## The net spin moment per atom of films that contain sulfur and the search for a given value

Using PBEsol in the unnamed plane-wave code, I calculated the net spin moment per atom for one candidate at a time, to find which of 11 films that contain sulfur reaches 0.716 μB within 0.050 μB.

From earlier calculations, the mean nearest-neighbour distance of every candidate is already known. The values are as follows.

| candidate | crystal structure | film | mean nearest-neighbour distance (Å) |
|---|---|---|---|
| VTl2CS(11-20) | P-6m2 | 6.9 Å | 2.3578 |
| Ti3SO5(110) | – | 10 Å, S at the surface | 1.9643 |
| CsCrS2(11-20) | R-3m | 3.7 Å | 2.5788 |
| V2SO3(100) | – | 9 Å, S at the surface | 1.9016 |
| V5S2O8(100) | – | 11 Å, S at the surface | 1.8953 |
| Mn2ZnS3(001) | Immm | 21.4 Å | 2.4355 |
| Ti2Nb2SO7(100) | – | 13 Å, S at the surface | 1.9712 |
| MnFeSeS(11-20) | R3m | 3.5 Å | 2.2515 |
| TiCr2S4(001) | C2/m | 5.3 Å | 2.3127 |
| Ca3V3S2O7(100) | – | 8 Å, S at the surface | 1.9792 |
| NaCrS2(11-20) | R-3m | 3.5 Å | 2.3885 |

Earlier results for films that contain sulfur show that those with a larger mean nearest-neighbour distance mostly have a larger net spin moment per atom. I used this to guide the choice of candidates.

Starting with Ca3V3S2O7(100), I obtained a net spin moment per atom of 0.068 μB.

That is too low, so I took a crystal with a larger mean nearest-neighbour distance next: TiCr2S4(001), with a mean nearest-neighbour distance of 2.3127 Å. It gave 0.463 μB.

The last two results, taken on a straight line, point to a mean nearest-neighbour distance of about 2.5263 Å. With 2.5788 Å, CsCrS2(11-20) comes nearest of the remaining candidates, and its result was 0.750 μB.

The target is met by CsCrS2(11-20), at 0.750 μB, after three runs in all.